# Setting the volume per atom of Hf2TiNb2N5 (Immm) by adjustment of biaxial strain in the (010) plane

Calculations with PBE in CP2K 2026.2 are used to find the biaxial strain in the (010) plane that brings the volume per atom of Hf2TiNb2N5 (Immm) to 11.01 Å³ within 0.02 Å³. Only the following settings can be evaluated: 0, +0.75, +1.5 and +2.25 %.

The search begins at 0 %, which gives 10.88 Å³.

With the result too low, the next setting is chosen on the side indicated by physics: stretching a crystal usually gives it more volume. The run at +0.75 % returns 11.02 Å³. The result is close enough to the target, and the search stops after two runs.